### Share of Th replaced by La as a control on the volume per atom of ThCdIr (P-62m)

Calculations with r2SCAN in the unnamed plane-wave code are used to determine the share of Th replaced by La at which ThCdIr (P-62m) has a volume per atom of 22.85 Å³, to within 0.03 Å³. It should be kept in mind that the calculations were restricted to 0, 33.3, 66.7 and 100 %.

The search opens with a run at 33.3 %, which gives 22.63 Å³.
As the result is too low and the direction of change is not yet known, a second calculation at 0 % follows, giving 22.36 Å³.
A straight line through the last two runs reaches the target at about 60 %. The nearest available setting is 66.7 %, which gives 22.86 Å³.
This meets the target of 22.85 Å³ within the tolerance, which concludes the search after three runs.